Pressure needed for a chosen linear thermal expansion coefficient at 300 K in CaF2 (fluorite)

Which pressure brings the linear thermal expansion coefficient at 300 K of CaF2 (fluorite) to 16.1 ×10⁻⁶/K within 0.6 ×10⁻⁶/K? Runs with PBE in VASP answer this. The available settings are 0, 4, 8 and 16 GPa. No other settings can be run.

First run: 0 GPa, giving 20.6 ×10⁻⁶/K.
The first run used an end setting and gave a value that was too high. Only settings on one side remain. The next is 4 GPa, which gives 15.7 ×10⁻⁶/K.
The result meets the tolerance. We stop here.